We search among 11 point defects in crystals that contain tungsten for one with a change in volume per atom of -1.05 % within 0.10 %, computing one candidate after the other with PET-MAD-S 1.6+D3(BJ) in UPET 0.3.1.

For each candidate, the table gives the distance to the site's neighbours known from earlier calculations.

| candidate | crystal structure | defect | mean distance to neighbours (Å) |
|---|---|---|---|
| WSe2 | P6_3/mmc | C-doped, cell of 24 atoms | 2.01 |
| WTeS | R3m | Cl-doped, cell of 36 atoms | 2.52 |
| W3MoSe4S4 | Pm | P-doped, cell of 24 atoms | 2.42 |
| W3MoTe8 | Pmm2 | Bi-doped, cell of 24 atoms | 2.85 |
| WSeS | P-6m2 | Te-doped, cell of 24 atoms | 2.71 |
| WMoTe2S2 | P3m1 | Se-doped, cell of 24 atoms | 2.55 |
| WS2 | R3m | 4.17% Sb | 2.74 |
| WMoSe2S2 | P3m1 | N-doped, cell of 24 atoms | 2.02 |
| W2TeS3 | P3m1 | Br-doped, cell of 24 atoms | 2.61 |
| W3SeS5 | Cm | Ta-doped, cell of 27 atoms | 2.46 |
| WMoTeS3 | P3m1 | Se-doped, cell of 24 atoms | 2.53 |

Among point defects in crystals that contain tungsten, a larger distance to the site's neighbours mostly goes with a larger change in volume per atom, according to earlier results. This guides our choice of candidates.

A first calculation for Br-doped W2TeS3 yields 1.26 %. Too high, so we turn to a smaller distance to the site's neighbours and pick N-doped WMoSe2S2 (2.02 Å). The result is -1.10 %. The result satisfies the target -1.05 %, so the search ends here. It takes two runs.